### Search over pressure for a target lattice parameter a in Hf (hcp)

Sought here is the pressure that gives Hf (hcp) a lattice parameter a of 3.124 Å within 0.002 Å. The values come from CHGNet 0.3.0 in the chgnet package. Sampling is restricted to 0, 1, 2 and 4 GPa, with nothing in between.

A first calculation at 0 GPa returns 3.164 Å. So far the result is too high. Because pressure usually shortens the lattice parameters, the search turns to 2 GPa. The run there gives 3.146 Å. By a linear estimate, the target lies at about 4.4 GPa. Running at the nearest setting, 4 GPa, yields 3.124 Å. This falls within the tolerance, so the search for 3.124 Å ends with three runs.